This search determines which of 10 crystals of space group Pmn2_1 reaches a minimum optical phonon frequency of 16.72 cm⁻¹ within 3.00 cm⁻¹. The minimum optical phonon frequency is obtained with PET-OMat-S in UPET, for one candidate per run. Table: volume per atom of each candidate, taken from earlier calculations.

```
candidate   volume per atom (Å³)
AuPdGe2                    18.03
MnCdTe2                    34.11
VCo2MoSi2                  12.35
Al2NiPt                    14.00
TiAl2Ni                    14.32
CuAgAs2Se2                 24.10
NbTeO                      18.54
ZrHfC                      16.81
GaCoAgSb                   17.62
ZrRuSi2                    15.33
```

Selection rule, valid for crystals of space group Pmn2_1: a larger volume per atom mostly indicates a lower minimum optical phonon frequency, according to earlier results.

1. Candidate 1: ZrHfC. Calculated minimum optical phonon frequency: 51.39 cm⁻¹.
2. Since the value exceeds the target, the search moves to a larger volume per atom. CuAgAs2Se2, at 24.10 Å³, gives 15.93 cm⁻¹.

This is the crystal that was looked for. No further candidates are examined.